**Minimum direct gap across crystals of four elements: finding a crystal with a set value**

The task is to find, among 13 crystals of four elements, a crystal whose minimum direct gap is 2.935 eV within 0.090 eV. Each candidate is computed in turn with AK13 in VASP. All geometries come from an earlier relaxation with PBEsol.

The table gives the known mean atomic mass of the candidates.

| candidate | mean atomic mass (u) |
|---|---|
| Ba2TiSnO6 (Fm-3m) | 54 |
| In2Cu2Te3S (C2) | 96 |
| YAl2InN4 (P3m1) | 39 |
| GaCd2AgTe4 (I-42m) | 114 |
| Ba2HfTiO6 (Fm-3m) | 60 |
| Ba2TiPbO6 (Fm-3m) | 63 |
| Ba2ZrTiO6 (Fm-3m) | 51 |
| Al2InBN4 (P3m1) | 29 |
| Al2GaInN4 (P3m1) | 37 |
| ScAl2InN4 (P3m1) | 34 |
| In2Au2Te3S (C2) | 130 |
| Ca2GaAgTe4 (I-42m) | 96 |
| BiSbTe2Se2 (Cm) | 124 |

For crystals of four elements, a higher mean atomic mass mostly goes with a smaller minimum direct gap, as earlier results show. We use this to choose. We begin with Ca2GaAgTe4 and obtain 2.179 eV. Too low, then. Next is Ba2HfTiO6, whose mean atomic mass of 60 u is lower, and it yields 2.990 eV. This is the crystal we were looking for, so the search ends.